This report follows a search among 14 crystals that contain gallium. The target is a band gap of 1.368 eV within 0.090 eV, and we calculate each candidate with PBEsol in VASP 6.6.1. The following table collects the mean nearest-neighbour distance of the candidates from earlier calculations.

```
candidate       structure  mean nearest-neighbour distance (Å)
Ba3VGa3Si2O14        P321                                 1.85
Ga5InSb5As           Pmm2                                 2.63
Ga2CuAuO4           P-6m2                                 1.95
ZrGa3          Cu3Au type                                 2.87
LuGaB4               Cmmm                                 1.95
Sr2AlGaSi2H2           Pm                                 2.10
Zn2GaAgS4          Pmn2_1                                 2.31
YAl4Ga3N8              Cm                                 1.92
AlGa4P5               R3m                                 2.36
Li3AlGa2O6          P-31m                                 2.00
Ga4InBN6               Cm                                 1.83
YAl2Ga2InP6            Cm                                 2.40
Li2MgGa          P6_3/mmc                                 2.67
GaCuSn2O6            Pmm2                                 2.02
```

The choice follows a trend from earlier results for crystals that contain gallium: where the mean nearest-neighbour distance is larger, the band gap is mostly smaller.

For Sr2AlGaSi2H2, the first candidate, we get 0.195 eV.

The result is too low, so we move to a crystal with a smaller mean nearest-neighbour distance: Ga4InBN6, with 1.83 Å. It gives 1.400 eV.

The result identifies this crystal as the one sought, which completes the search.